# Finding the biaxial strain in the (001) plane that gives TiCo (CsCl type) a wanted volume per atom

Using PBEsol in VASP 6.6.1, the volume per atom of TiCo (CsCl type) is calculated at several values of the biaxial strain in the (001) plane until it comes to 12.77 Å³, within 0.02 Å³. Possible runs are restricted to the settings -3, -1.5, 0, +1.5 and +3 %.

Run 1 is at 0 %. It gives 12.65 Å³. The value so far is too low. Since stretching a crystal usually gives it more volume, the next setting should lie on the side that corrects this, so the next run uses +3 %. It gives 12.86 Å³. The linear estimate from the last two runs is about +1.7 %. The nearest setting that can be used is +1.5 %. It gives 12.77 Å³. That is close enough to the target 12.77 Å³, and the search ends after three runs.